The aim is to identify, among 13 crystals of space group P-6m2, a crystal whose elastic constant C11 is 261 GPa to within 7 GPa. Candidates are calculated one after another with MACE-MPA-0+D3(BJ) using MACE. Values of formation energy from earlier calculations are available for all candidates and are shown here.

```
candidate	formation energy (eV/atom)
MgSc2SnO6	-2.8374
Mg2PBr	-0.8051
Y4As2S3	-1.6332
Hf2SO	-1.8798
K2Hg2SbP	-0.2722
Lu2ScGaO6	-3.4198
MoSnS4	-0.5345
Lu2GaBiO6	-2.7046
Al2GaInO6	-2.2117
GaInSe2	-0.5369
WMoTe4	-0.1804
AlInAg2O4	-1.5899
Y4As2O3	-2.4043
```

In earlier results for crystals of space group P-6m2, the elastic constant C11 was mostly lower when the formation energy was higher. This tendency is used to select among the candidates. For Lu2GaBiO6, the first crystal calculated, the elastic constant C11 is 235 GPa. Since the result is below target, MgSc2SnO6 is chosen for its lower formation energy of -2.8374 eV/atom. It gives 198 GPa. Contrary to the tendency assumed, MgSc2SnO6 gives a result further from the target. Other factors besides the formation energy evidently play a part. Since the result is below target, Lu2ScGaO6 is chosen for its lower formation energy of -3.4198 eV/atom. It gives 261 GPa. The search therefore ends with this crystal, having required three runs in total.